The task: find the strain along [001] under uniaxial stress at which TiSi (Cmmm) has a maximum zone-centre phonon frequency without LO shift of 383.4 cm⁻¹, to within 1.0 cm⁻¹. Each run is a PET-OMAD-S calculation in UPET 0.3.1. Only the settings -3, -2, -1 and 0 % are available for runs.

Start with 0 %: the result is 369.0 cm⁻¹.

The first result, taken at an end of the range, was too low. That leaves settings on one side only, so we go on with -1 %, which yields 376.4 cm⁻¹.

A straight line through the last two runs reaches the target at about -1.9 %. The nearest available setting is -2 %, which gives 383.1 cm⁻¹.

This meets the target within the tolerance, and the search ends.